**Minimum direct gap of NaHF2 (R-3m) against pressure, aiming for a target value**

We want the pressure that brings the minimum direct gap of NaHF2 (R-3m) to 8.06 eV, give or take 0.04 eV. Calculations with r2SCAN, run in the unnamed code, are used to find it. The set-up allows -2, -1, 0, 0.3, 0.7, 1.5, 3, 5 and 10 GPa only, so any answer has to come from one of these.

At 0 GPa the calculation returns 7.89 eV. As the value is too low and a single run gives no direction, the next run is at 3 GPa. It comes out at 8.21 eV.

On a straight line through the last two results, the target would lie at about 1.59 GPa. The nearest setting to hand is 1.5 GPa. It gives 8.06 eV. That is near enough to 8.06 eV. Search finished after three runs.